This entry looks for a minimum direct gap of 2.073 eV, to within 0.100 eV, among 11 crystals of space group Cm, calculating one candidate at a time with r2SCAN+rVV10 in VASP. Before these calculations, all crystal structures had been relaxed with PBEsol.

Below, each candidate with its mean atomic mass, which is known beforehand.

```
candidate    mean atomic mass (u)
Cd5HgSe3S3                   91.3
AlIn4Sb3As2                 100.1
Al4Ga3As5P2                  53.8
In5As2P3                     81.7
Ge3TeSeS                     76.1
Ga2SiGeO7                    32.0
Sc2SiGeO7                    27.5
ScAlInN3                     38.1
YSc3B2N6                     27.5
Sc2Al3GaN6                   27.1
Ga4Sb2AsP                    78.5
```

Among crystals of space group Cm, a higher mean atomic mass has mostly gone with a smaller minimum direct gap in earlier results, so the choice is made with that in mind.

Ge3TeSeS is calculated first and gives 0.412 eV.

Below target, so the next pick is Al4Ga3As5P2, whose mean atomic mass, 53.8 u, is lower. Result: 2.056 eV.

Found it. This crystal meets the tolerance after two runs.